### Searching films with (11-20) faces that contain tin for a wanted electron affinity

Which of 12 films with (11-20) faces that contain tin has an electron affinity of 3.584 eV, within 0.040 eV? We calculate the electron affinity for one candidate at a time with PBEsol in GPAW. The geometries were not relaxed in this step, but earlier with PBE. The table below gives the band gap for each candidate, as obtained in earlier calculations.

| candidate | crystal structure | film | band gap (eV) |
|---|---|---|---|
| Si3Sn(11-20) | R3m | 6.1 Å, H-capped | 1.45 |
| CdSnSb2(11-20) | R3m | 4.7 Å | 0.74 |
| CdSnTe3(11-20) | R3m | 4.4 Å | 1.07 |
| GeSn2C(11-20) | R3m | 6.0 Å | 0.17 |
| SiGeSn2(11-20) | R3m | 6.5 Å, H-capped | 1.09 |
| GeSn2Te2Se(11-20) | P3m1 | 8.7 Å | 0.77 |
| SiSnC2(11-20) | P6_3mc | 8.4 Å | 0.36 |
| Si2GeSn(11-20) | R3m | 6.2 Å, H-capped | 1.42 |
| GeSn(11-20) | R-3m | 4.4 Å, H-capped | 1.45 |
| GeSnTeSe(11-20) | R3m | 8.5 Å | 0.73 |
| Si5Sn(11-20) | P3m1 | 8.0 Å, H-capped | 1.11 |
| SnPbTeSe(11-20) | R3m | 4.5 Å | 1.19 |

Earlier results for films with (11-20) faces that contain tin show that those with a larger band gap mostly have a smaller electron affinity, and we use this to guide the choice.

We start with Si2GeSn(11-20), which gives 3.234 eV. The value is too low. CdSnTe3(11-20) has a smaller band gap, namely 1.07 eV, so it comes next, giving 3.909 eV. Drawing a straight line through the last two points, we expect the target at a band gap of roughly 1.24 eV. SnPbTeSe(11-20), with 1.19 eV, is nearest among those left. Its result is 3.492 eV. The straight line through the last two results meets the target at a band gap of about 1.16 eV, so Si5Sn(11-20), with 1.11 eV, comes next. It gives 3.571 eV. This is the crystal we were looking for, and the search ends here.